Calculations with PBE in CP2K 2026.2 were used to find the strain along [11-20] under uniaxial stress at which the density of GaInSbP (R3m) is 4.896 g/cm³, within 0.006 g/cm³. Only -1.5, 0, +1.5 and +3 % can be run, and nothing in between.

I began at 0 % and got 4.882 g/cm³.

The last value is too low, and stretching a crystal usually lowers its density. The next setting is therefore −1.5 %, with a result of 4.912 g/cm³.

Result: no match. The neighbouring settings −1.5 % and 0 % straddle 4.896 g/cm³, and neither is within the tolerance. 0 % is nearest, at 4.882 g/cm³, and a linear estimate between them places the target at about −0.7 %.